Selection from hafnium vacancies by defect formation energy

Which of 13 hafnium vacancies has a defect formation energy of 3.290 eV, within 0.500 eV? We calculate the defect formation energy one candidate at a time with SevenNet-l3i5 in SevenNet 0.13.0.

For each candidate, the outward shift of the neighbours is known from earlier calculations and is listed below.

| candidate | crystal structure | defect | mean outward shift of neighbours (Å) |
|---|---|---|---|
| BaSrHfTiO6 | F-43m | Hf vacancy, cell of 39 atoms | 0.095 |
| Zr4Hf | P-6m2 | Hf vacancy, cell of 39 atoms | 0.001 |
| Hf3TiN4 | Pm-3m | Hf vacancy, cell of 31 atoms | 0.075 |
| Hf3Ni2Si3 | Cmcm | Hf vacancy (16-fold site), cell of 47 atoms | -0.007 |
| ZrHf5N6 | P-3m1 | Hf vacancy (site 2 of 3), cell of 35 atoms | 0.123 |
| HfFe2 | cubic Laves | Hf vacancy, cell of 23 atoms | -0.012 |
| Hf3TiC4 | R-3m | Hf vacancy (site 1 of 2), cell of 31 atoms | 0.078 |
| Hf3GeO8 | P-43m | Hf vacancy, cell of 23 atoms | 0.182 |
| Hf4WC5 | R-3m | Hf vacancy (site 1 of 2), cell of 29 atoms | 0.093 |
| Zr2HfCN2 | P3m1 | Hf vacancy, cell of 23 atoms | 0.106 |
| HfTiSi4 | F222 | Hf vacancy, cell of 35 atoms | -0.129 |
| Hf4Al2CN | P-3m1 | Hf vacancy (next to 3 C), cell of 31 atoms | 0.128 |
| Hf3Ti3N4O6 | Cm | Hf vacancy (site 1 of 3), cell of 47 atoms | 0.148 |

Guided by earlier results for hafnium vacancies, in which the defect formation energy is mostly higher where the outward shift of the neighbours is larger, the search proceeds accordingly.

We start with the Hf vacancy in Hf4WC5, which gives 6.953 eV. To lower the result, the search moves to a smaller outward shift of the neighbours with the Hf vacancy in Hf3Ni2Si3 (-0.007 Å), which gives 3.221 eV. With the target of 3.290 eV met, this crystal is the one sought, found after two runs.